**Which of the crystals of space group P-4m2 that contain sulfur has the wanted Young's modulus: work so far**

The question is which of 11 crystals of space group P-4m2 that contain sulfur has a Young's modulus of 45.3 GPa, within 1.0 GPa. We calculate the Young's modulus with PET-MAD-S 1.6 in UPET 0.3.1, one candidate at a time.

Previous calculations supply the formation energy of each candidate. They are summarised in the following table.

<table>
<tr><th>candidate</th><th>formation energy (eV/atom)</th></tr>
<tr><td>Hg2SeS</td><td>-0.238</td></tr>
<tr><td>Zn6Te5S</td><td>-0.636</td></tr>
<tr><td>Cd2SeS</td><td>-0.791</td></tr>
<tr><td>BeHgS2</td><td>-0.672</td></tr>
<tr><td>Hg6Te5S</td><td>-0.201</td></tr>
<tr><td>Hg4Te3S</td><td>-0.196</td></tr>
<tr><td>Cd6Te5S</td><td>-0.605</td></tr>
<tr><td>Cd4TeSeS2</td><td>-0.727</td></tr>
<tr><td>Mg4Te3S</td><td>-1.198</td></tr>
<tr><td>CuInS2</td><td>-0.661</td></tr>
<tr><td>MgHgS2</td><td>-0.943</td></tr>
</table>

Within crystals of space group P-4m2 that contain sulfur, earlier results link a higher formation energy to a lower Young's modulus in most cases. This relation shapes the choice of candidates. The search begins with Hg4Te3S, with a Young's modulus of 31.4 GPa. The result is below the target, which points to a crystal with a lower formation energy. Next is Cd6Te5S (-0.605 eV/atom), giving 36.5 GPa. The target lies higher, so we went to a crystal with a lower formation energy: Cd2SeS, at -0.791 eV/atom, which gives 41.1 GPa. A straight line through the last two results puts the target at a formation energy of about -0.961 eV/atom. Of the remaining candidates, MgHgS2 (-0.943 eV/atom) comes nearest, and it gives 45.3 GPa. With this value inside the tolerance, the search is complete and this crystal is the answer.